Which of 11 crystals of three elements has a linear thermal expansion coefficient at 300 K of 3.70 ×10⁻⁶/K, within 0.70 ×10⁻⁶/K? To answer this, the linear thermal expansion coefficient at 300 K is calculated for one candidate at a time with PBEsol in VASP.

For each candidate, the bulk modulus is known from earlier calculations and is given here.

```
candidate              bulk modulus (GPa)
ZrCoAs (half-Heusler)              167.95
B2PN (P-4m2)                       231.98
MgZn2S3 (P3m1)                      70.71
ScPdSi (Pnma)                      138.27
FeW2B2 (Immm)                      363.62
InNiBi (half-Heusler)               84.55
NaMgAs (P4/nmm)                     35.39
Li3BrO (Pm-3m)                      53.21
ScInCu2 (Heusler)                  110.86
Ti4BeRu3 (Im-3m)                   207.26
NbGaNi2 (Heusler)                  205.06
```

Among crystals of three elements, a higher bulk modulus has mostly gone with a smaller linear thermal expansion coefficient at 300 K in earlier results. The choice of candidate follows this.

The search starts with InNiBi, whose linear thermal expansion coefficient at 300 K is found to be 16.00 ×10⁻⁶/K. This is too high, so a crystal with a higher bulk modulus comes next: Ti4BeRu3, whose bulk modulus is 207.26 GPa. It gives 6.93 ×10⁻⁶/K. The last two results, on a straight line, point to a bulk modulus near 250.96 GPa. Among the candidates not yet calculated, B2PN (231.98 GPa) lies nearest and gives 3.45 ×10⁻⁶/K. That crystal meets the target of 3.70 ×10⁻⁶/K, and the search stops here.